Question: at which thickness of a hydrogen-capped film with (111) faces does the band gap of C (diamond) reach 2.91 eV, within 0.01 eV? Answered by calculations with LDA (VWN) in FLEUR MaX-R8.1. Geometries come from an earlier relaxation with r2SCAN. The calculations can be done at 4.1, 6.2, 8.2 and 10.3 Å and at no other settings.

The first calculation, at 6.2 Å, yields 3.00 eV.
Above target. To find the direction, a second run at 8.2 Å: 2.94 eV.
Right direction, too short a step. Run at 10.3 Å: 2.91 eV.
That meets the target 2.91 eV within tolerance. Search stopped after three runs.